The task is to find the biaxial strain in the (10-10) plane at which AlGaCu2O4 (P-3m1) has a minimum direct gap of 2.10 eV, within 0.02 eV. For this, calculations are made with WC in SIESTA. Before these calculations, the crystal structures had been relaxed with PBE. The choice of settings is limited, since a run can be set up only at -2.4, -1.6, -0.8 and 0 %.

At 0 %, the first run gives 1.89 eV. The search was started at an extreme setting, and the result came out too low. Only one direction is left open. With -1.6 %, the next run yields 2.05 eV. By a linear estimate through the last two points, about -2.10 % would be needed. The run is therefore made at -2.4 %, the nearest available setting, and gives 2.13 eV. The target of 2.10 eV lies between the results for the neighbouring settings -2.4 % and -1.6 %, but neither result is within the tolerance. No setting meets the target. The closest is -2.4 %, with 2.13 eV. A straight line between the two results reaches the target at about -2.10 %.